For Li2HfPbSe4 (Pmm2), I searched for the pressure that gives a density of 6.841 g/cm³ within 0.020 g/cm³, using PBEsol in VASP. The setting can only take the values 0, 1, 2 and 3 GPa.

First run, at 0 GPa: 6.500 g/cm³. Current result: too low. Pressure raises the density, so the correction points one way, and 2 GPa is the next run. It gives 6.848 g/cm³.

This meets the target within the tolerance. Total: two runs. If exactly 6.841 g/cm³ is wanted, interpolating the runs gives roughly 1.96 GPa.